Finding the pressure at which Mo (bcc) reaches a target Fermi velocity

At what pressure is the Fermi velocity of Mo (bcc) 8.081 ×10⁵ m/s, to within 0.010 ×10⁵ m/s? We find out with PBE calculations in CP2K 2026.2. Runs are possible only at 0, 2, 4, 6 and 8 GPa.

At 0 GPa, the first result is 7.958 ×10⁵ m/s. The first run uses the setting at one end of the range and gives a value that is too low. Only settings on one side remain, so 2 GPa comes next. It gives 8.017 ×10⁵ m/s. A straight line through the last two runs reaches the target near 4.2 GPa. The nearest available setting is 4 GPa, which gives 8.074 ×10⁵ m/s. That is within the tolerance. The search ends after three runs.